Here the question is at what pressure the mean nearest-neighbour distance of ZrHf2TiO8 (Cm) comes to 1.9955 Å within 0.0010 Å, and it is answered by PET-OMat-S calculations run in UPET. At 0, 2, 4 and 8 GPa, and at no other setting, runs could be performed.

At 0 GPa, the initial value is 2.0201 Å. The value obtained so far is too high. Since pressure usually brings the atoms closer together, the next run uses 4 GPa, which gives 2.0071 Å. Next, 8 GPa is chosen as the available setting nearest to 7.6 GPa, where a straight line through the last two results meets the target. It gives 1.9949 Å. That is close enough to 1.9955 Å, and the search concludes after three runs.